**A crystal with a target bulk modulus among crystals of space group Cm**

A bulk modulus of 176.9 GPa, within 6.0 GPa, is the target. The 11 candidates are crystals of space group Cm, and each is calculated individually with MACE-MPA-0+D3(BJ) in MACE 0.3.16.

The table below lists the mean nearest-neighbour distance for each candidate. The values come from earlier calculations.

```
candidate      mean nearest-neighbour distance (Å)
Mo3SeS5                                       2.42
Li4Sn2SO5                                     1.99
ZnBeHgTe3                                     2.54
In6Te2Se3S                                    2.66
Ga6Se5S                                       2.42
Ga3In3Sb4As2                                  2.61
Bi3AsSe6                                      2.79
Ga3TeSe2                                      2.48
In3Sb3Te2SeS6                                 2.68
TaNbAl2O8                                     1.88
TaNb3N4O4                                     1.96
```

Earlier results for crystals of space group Cm show that those with a larger mean nearest-neighbour distance mostly have a lower bulk modulus. This guides the choice of candidates.

1. Beginning with Mo3SeS5, the calculated bulk modulus is 75.4 GPa.
2. Since the result is too low, TaNbAl2O8 is chosen next for its smaller mean nearest-neighbour distance of 1.88 Å. It yields 172.8 GPa.

The result meets the target of 176.9 GPa within the tolerance. This crystal is the one sought, and the search ends after two runs.